Density of Co2NiS4 (spinel) as a function of biaxial strain in the (110) plane

This section determines the biaxial strain in the (110) plane for which the density of Co2NiS4 (spinel) is 5.103 g/cm³ within 0.010 g/cm³. All runs use PET-OMat-S in UPET. Runs are available at -3.6, -2.4, -1.2 and 0 % and at no intermediate or further settings.

At -1.2 %, the first calculation gives 5.035 g/cm³. Because stretching a crystal usually lowers its density, a value that is too low indicates which side to search. The next setting was -3.6 %, and the result was 5.192 g/cm³.

Drawing a straight line through the last two points puts the target near -2.2 %. The run at -2.4 %, the nearest available setting, gives 5.109 g/cm³. Since this is close enough to 5.103 g/cm³, the search is complete.